Question: which of 9 films with (110) faces has a work function of 3.923 eV, within 0.040 eV? The work function is calculated for one candidate at a time with r2SCAN+rVV10 in the unnamed code. Candidates and their mean nearest-neighbour distance from prior calculations:

| candidate | crystal structure | film | mean nearest-neighbour distance (Å) |
|---|---|---|---|
| TiNiGe(110) | half-Heusler | 5.9 Å | 2.367 |
| BeNi(110) | CsCl type | 5.5 Å | 2.211 |
| ScAl2GaP4(110) | P4/mmm | 12.9 Å | 2.492 |
| HfO2(110) | P4_2/mnm | 3.5 Å | 2.041 |
| MgSc(110) | CsCl type | 15.1 Å | 3.084 |
| HfTiSi2Ge2(110) | F222 | 6.4 Å | 2.501 |
| PbSe(110) | rock salt | 6.6 Å | 2.999 |
| NiSn(110) | Pnma | 9.6 Å | 2.497 |
| HfNiGe(110) | half-Heusler | 6.1 Å | 2.440 |

Guide for the search: in films with (110) faces, earlier results pair a larger mean nearest-neighbour distance mostly with a smaller work function.

1. Starting with HfNiGe(110), the work function comes out as 4.276 eV.
2. A larger mean nearest-neighbour distance should lower the result. Candidate HfTiSi2Ge2(110) (2.501 Å) gives 4.755 eV.
3. Contrary to the expected trend, HfTiSi2Ge2(110) ends up further from the target. The mean nearest-neighbour distance does not account for everything. Since the value is above the target, PbSe(110) follows, with its larger mean nearest-neighbour distance of 2.999 Å. It gives 4.402 eV.
4. The result is too high. The next candidate is MgSc(110), with a larger mean nearest-neighbour distance of 3.084 Å. It gives 3.924 eV.

The target was 3.923 eV, and this crystal meets it. Search stopped after four runs.